### Exercise: finding a target band gap among crystals that contain gallium

The task is to find, among 10 crystals that contain gallium, one with a band gap of 1.008 eV within 0.200 eV. Candidates are calculated one after another using r2SCAN in VASP 6.6.1. The geometries come from an earlier relaxation with PBEsol.

The following table gives the known mean atomic mass for each candidate.

| candidate | mean atomic mass (u) |
|---|---|
| Al3Ga3AsN5 (Cm) | 36.3 |
| GaSb3As3P (Pmm2) | 86.3 |
| AlGa8InSb10 (Pm) | 95.9 |
| Ga3AsP2 (Imm2) | 57.7 |
| LiGaO2 (R-3m) | 27.2 |
| GaPO4 (P3_121) | 27.4 |
| AlGa4As5 (I-4) | 68.0 |
| Al5GaP6 (Cm) | 32.5 |
| Ga2TeS (P4/mmm) | 74.8 |
| GaN (rock salt) | 41.9 |

Among crystals that contain gallium, a higher mean atomic mass has mostly gone with a smaller band gap in earlier results. This helps us decide which candidate to try.

1. First, Ga3AsP2 is calculated, giving a band gap of 1.710 eV.
2. This is too high, so the next candidate should have a higher mean atomic mass: AlGa4As5, with 68.0 u. It gives 1.200 eV.

This crystal meets the requirement, so no further candidates need to be checked.